**Finding the biaxial strain in the (111) plane that gives Si (diamond) a chosen density**

The task is to find the biaxial strain in the (111) plane at which Si (diamond) has a density of 2.35 g/cm³, within 0.01 g/cm³. The calculations are carried out with r2SCAN in VASP. Calculations are possible at -2, -1, 0, +1 and +2 %, but not at any setting in between.

The first calculation is made at 0 % and gives 2.32 g/cm³.

The value so far is too low. Since stretching a crystal usually lowers its density, the next setting should be −1 %, which gives 2.35 g/cm³. The target of 2.35 g/cm³ is met within the tolerance, and the search ends here.